Which of the films that contain tantalum has the wanted density of states near the Fermi level

The question is which of 13 films that contain tantalum has a density of states near the Fermi level of 0.36 states/eV per atom, within 0.03 states/eV per atom. We calculate the density of states near the Fermi level one candidate at a time, with r2SCAN in the unnamed code. Earlier calculations give the mean nearest-neighbour distance of each candidate, as listed below.

```
candidate       crystal structure                     film  mean nearest-neighbour distance (Å)
TaW2Si6(100)                 C2/m                    4.0 Å                                 2.42
TaW3Mo(010)                  Fmm2                    6.7 Å                                 2.71
TaPd8(100)                 I4/mmm                   12.4 Å                                 2.69
TaVC2(10-10)                 R-3m                    5.3 Å                                 1.96
TaNbAl6(010)                 C2/m                    7.7 Å                                 2.69
Ta8Co(110)                 I4/mmm                    6.8 Å                                 2.72
YTaC2(11-20)                 R-3m                    4.9 Å                                 2.21
TaNbN(100)                 P4/nmm                    4.7 Å                                 2.07
Ta3CN2(010)                    Cm                    7.4 Å                                 2.13
Ti2Ta9(111)                     –  10 Å, Ti at the surface                                 2.70
HfTa3NbC5(100)                  –   9 Å, Hf at the surface                                 2.13
Ta2Ni3(100)                P4/nmm                    9.4 Å                                 2.50
TiTa3(110)                  Fm-3m                    4.7 Å                                 2.65
```

For films that contain tantalum, earlier results suggest that where the mean nearest-neighbour distance is larger, the density of states near the Fermi level is mostly higher as well. That points us toward the next candidate.

We start with TaW2Si6(100), which gives 0.78 states/eV per atom. That is too high, so we turn to a crystal with a smaller mean nearest-neighbour distance: TaNbN(100), whose mean nearest-neighbour distance is 2.07 Å. It gives 0.69 states/eV per atom. Too high. The next candidate, TaVC2(10-10), has a smaller mean nearest-neighbour distance of 1.96 Å and gives 0.37 states/eV per atom. The search is complete after three runs, since this crystal meets the requirement.